We search 11 crystals that contain aluminium for an effective electron mass of 0.56 mₑ, allowing 0.04 mₑ. The effective electron mass of each candidate is computed separately with mBJ in VASP 6.6.1. The crystal structures had been relaxed with r2SCAN before these calculations.

For each candidate, the minimum direct gap is known from earlier calculations and is shown below.

```
candidate,structure,minimum direct gap (eV)
Al3Sb2As,Imm2,1.8
AlGa4InN6,P3m1,1.9
AlInO3,R3c,4.3
Ga3AlAs4,P-43m,1.8
Mg2AlAgSe4,I-42m,3.0
Y2AlIn3N6,Cm,1.6
Al3GaS6,Cm,2.7
Sc2AlInO6,P-6m2,4.5
HfAl2PbO6,I-42m,4.3
YAl2BiO6,P-3m1,3.8
CaHfAl2O6,I-42m,4.7
```

For crystals that contain aluminium, earlier results link a larger minimum direct gap to a larger effective electron mass in most cases. Candidates are picked with this in mind. Starting with HfAl2PbO6, we obtain 1.12 mₑ. This is too high, so the next candidate has a smaller minimum direct gap: Al3GaS6, with 2.7 eV. It gives 0.56 mₑ. With this, the crystal that was looked for is found.